For Ge13Pb3 (P3m1), we look for the pressure that gives a lattice parameter c of 28.03 Å within 0.03 Å. The lattice parameter c is calculated with PET-OMat-S, using UPET 0.3.1. Runs can be done at 0, 1, 2 and 4 GPa, and at no other setting.

Starting at 2 GPa, the calculation gives 27.89 Å. The next run uses 1 GPa and gives 28.04 Å. This choice follows from two facts: the value so far is too low, and pressure usually shortens the lattice parameters.

This is within the tolerance, so the search ends. An interpolation between the runs places exactly 28.03 Å at about 1.07 GPa.